**Biaxial strain in the (0001) plane as a handle on the density of ZnAu4 (R-3m)**

For ZnAu4 (R-3m), we want the biaxial strain in the (0001) plane that gives a density of 15.86 g/cm³ within 0.02 g/cm³. Calculations with PBE in SIESTA settle this. The set of possible settings is limited to -2.4, -1.2, 0, +1.2 and +2.4 %.

Our first run is at 0 %. It yields 16.07 g/cm³. The current result is too high. We know that stretching a crystal usually lowers its density, so we move to +2.4 %, and the value there is 15.80 g/cm³. The target lies between the results at 0 % and +2.4 %, so we try +1.2 %, which lies between them. It gives 15.90 g/cm³. No setting meets the target of 15.86 g/cm³. The neighbouring settings +1.2 % and +2.4 % give results on either side of it, but neither falls within the tolerance. The closer one is +1.2 %, with 15.90 g/cm³. A straight line between the two results reaches the target at about +1.7 %.